What biaxial strain in the (0001) plane puts the mean nearest-neighbour distance of TaNb3V2N6 (P3m1) at 2.1826 Å? Within 0.0009 Å is good enough. We try settings one by one with MACE-MPA-0 in MACE 0.3.16. Runs are possible at -0.75, 0, +0.75 and +1.5 %. That's the full list.

At 0 %, the result is 2.1700 Å. That's our starting point. Our value is too low. Because stretching a crystal usually moves its atoms apart, the next step is +0.75 %. It gives 2.1762 Å. The straight line through the last two results reaches the target near +1.52 %. So next is +1.5 %, the closest we have. That gives 2.1827 Å. Close enough to 2.1826 Å. We can stop.